Runs with r2SCAN in VASP were used to locate the pressure at which the volume per atom of Ta2O5 (Cmmm) equals 13.60 Å³ to within 0.02 Å³. Only 0, 1.5, 3, 4.5 and 6 GPa are available as settings for the runs.

Starting at 0 GPa, the result is 13.86 Å³. So far the value is too high. The next setting follows from the fact that pressure lowers the volume per atom, which points to 3 GPa. Its result is 13.69 Å³. A straight line through the last two runs reaches the target at about 4.6 GPa. The nearest available setting is 4.5 GPa, which gives 13.61 Å³. The value is acceptably close to 13.60 Å³, so no further runs are needed.

For reference, this is the full list of runs, in the sequence they were carried out:

| pressure (GPa) | volume per atom (Å³) |
|---|---|
| 0 | 13.86 |
| 3 | 13.69 |
| 4.5 | 13.61 |